Finding the share of Ba replaced by Sr that gives BaTiO3 (cubic perovskite) a target lattice parameter a

I searched for the share of Ba replaced by Sr at which the lattice parameter a of BaTiO3 (cubic perovskite) comes to 3.924 Å, with a tolerance of 0.004 Å, running rigid-ion Morse in LAMMPS. Runs are only possible at 0, 33.3, 66.7 and 100 %, so I'll stick to those.

First I tried 66.7 %. That gives 3.950 Å. The value is above the target, and with a single point I can't tell the direction, so I tried 100 % next, which gives 3.923 Å. That is within the tolerance, so I stopped there.